Which of 11 crystals that contain indium has a transverse speed of sound of 2.9 km/s, within 0.1 km/s? The transverse speed of sound is calculated with PET-OMAD-S in UPET for one candidate at a time. Previous calculations provide the volume per atom for all candidates.

```
candidate	volume per atom (Å³)
HfInIrRu (F-43m)	16.37
In2BAsP2 (Imm2)	20.75
In7Au4Sn (P-43m)	23.46
GaIn3N4 (Cm)	14.44
Ca2GaIn (Amm2)	27.11
ZnIn4P4S (R3m)	24.35
In8As7P (Pm)	27.89
Y3Al3In2N8 (Cm)	11.69
InCuSe2 (P3m1)	24.02
GaInBSb3 (P3m1)	26.52
AlInSbP (Cm)	26.81
```

Among crystals that contain indium, a larger volume per atom has mostly gone together with a lower transverse speed of sound in earlier results, and the choice of candidates follows this trend.

For AlInSbP, the first candidate, the calculated transverse speed of sound is 2.3 km/s. Too low a result calls for a smaller volume per atom. The choice falls on In2BAsP2, whose volume per atom is 20.75 Å³, and it gives 2.9 km/s. This crystal is therefore the one sought, and the search ends.